**Which of the crystals that contain gadolinium has the wanted formation energy**

We seek, among 8 crystals that contain gadolinium, a crystal whose formation energy is −2.640 eV/atom, to within 0.100 eV/atom. Candidates are calculated one after another with PBE in VASP 6.6.1.

The mean nearest-neighbour distance of each candidate has been calculated before. The table that follows reports these results.

| candidate | structure | mean nearest-neighbour distance (Å) |
|---|---|---|
| GdZn3 | Pmmm | 3.039 |
| GdVO4 | I4_1/amd | 1.831 |
| GdMnPb | P6_3/mmc | 2.987 |
| GdZnCu | Imm2 | 2.715 |
| GdAgS2 | R3m | 2.581 |
| CeGd2O3 | I-4m2 | 2.320 |
| Gd8Se3SO8 | P-3m1 | 2.449 |
| GdV2Ge2 | I4/mmm | 2.639 |

In earlier results for crystals that contain gadolinium, the mean nearest-neighbour distance and the formation energy mostly rise together, so a larger mean nearest-neighbour distance points to a higher formation energy. This rule informs the choice.

We begin with GdAgS2, which gives −1.128 eV/atom.

This is too high, so a crystal with a smaller mean nearest-neighbour distance comes next. It is CeGd2O3, with a mean nearest-neighbour distance of 2.320 Å, and it gives −2.685 eV/atom.

The result falls within the tolerance around the target. This crystal is therefore the one looked for, found after two runs.